The goal is a mean nearest-neighbour distance of 2.496 Å for Si5Ge2Sn3 (Cm), with a tolerance of 0.001 Å, and the setting we vary is the biaxial strain in the (001) plane. Each run is a GFN1-xTB calculation in tblite 0.8.0. The set of possible runs is limited to 0, +1, +2 and +3 %.

Starting at 0 %, the result is 2.474 Å. The current value is too low. It is known that stretching a crystal usually moves its atoms apart. Following that, the next setting is +1 %, with a result of 2.481 Å. If we draw a straight line through the last two runs, it reaches the target at about +3.1 %. The nearest setting we can use is +3 %, and that gives 2.496 Å. That is within the tolerance, so the search ends here, after three runs.